The biaxial strain in the (001) plane that gives ZrCuHg2 (F-43m) a chosen Fermi velocity

For ZrCuHg2 (F-43m), the Fermi velocity depends on biaxial strain in the (001) plane. The aim is a value of 5.205 ×10⁵ m/s, within 0.010 ×10⁵ m/s. The calculations are done with PBE in VASP 6.6.1. The settings at which a calculation may be performed are restricted to 0, +1, +2 and +3 %.

The search begins at 0 %. There the value is 5.499 ×10⁵ m/s. An end setting was tried first, and the value was too high. The remaining settings all lie on one side of it. Next comes +2 %, which gives 5.338 ×10⁵ m/s. Draw a straight line through the last two results. It meets the target near +3.7 %. The closest setting is +3 %, which gives 5.211 ×10⁵ m/s. The target is met within the tolerance. That ends the search after three runs.

All runs are collected in the table below. The order is the order of calculation.

```json
[
  {"strain (%)": 0, "mean Fermi velocity (×10⁵ m/s)": 5.499},
  {"strain (%)": 2, "mean Fermi velocity (×10⁵ m/s)": 5.338},
  {"strain (%)": 3, "mean Fermi velocity (×10⁵ m/s)": 5.211}
]
```